**Finding the strain along [11-20] under uniaxial stress that gives TiN (P6_3/mmc) a chosen volume per atom**

For TiN (P6_3/mmc), we searched for the strain along [11-20] under uniaxial stress at which the volume per atom equals 9.87 Å³ to within 0.01 Å³, using CHGNet 0.3.0 as implemented in the chgnet package. Only the settings -2, -1, 0, +1 and +2 % are accessible in these calculations.

We started at 0 %, which gives 9.81 Å³.

Our value is too low. We know that stretching a crystal usually gives it more volume, so the next setting to try is +2 %, and it yields 9.87 Å³.

This value is close enough to the target of 9.87 Å³, and no further runs are needed.